Finding the biaxial strain in the (001) plane that gives AlB2PN2 (Cm) the strain normal to the plane we want

For AlB2PN2 (Cm), we look for the biaxial strain in the (001) plane that brings the strain normal to the plane to 0.22 %, within 0.04 %. Each run uses PET-OMat-S+D3(BJ) in UPET 0.3.1. The runs are limited to -1, -0.5, +0.5 and +1 %, and nothing in between.

We begin with +1 %, which gives -0.35 %.

Right now we are too low. Here the physics helps: a crystal that is stretched in a plane usually gets thinner across it. That points us to -0.5 %, which gives 0.22 %. Close enough: the result sits within the tolerance, so the search ends here.